The question is at which biaxial strain in its plane the film height of ZrSn3S8 (single layer) reaches 3.120 Å, within 0.008 Å. Calculations with PBE in CP2K are used to answer it. Runs can be carried out at -2.4, -1.2, 0, +1.2 and +2.4 %, and at no other setting.

The initial run is made at 0 % and gives 3.027 Å. The value so far falls short of the target. To find the direction, a second run is made at -1.2 %, which gives 3.074 Å. Drawing a straight line through the two latest points places the target near -2.4 %. The run is made at -2.4 %, the nearest available setting, and gives 3.122 Å. This result is within the tolerance. No further run is needed.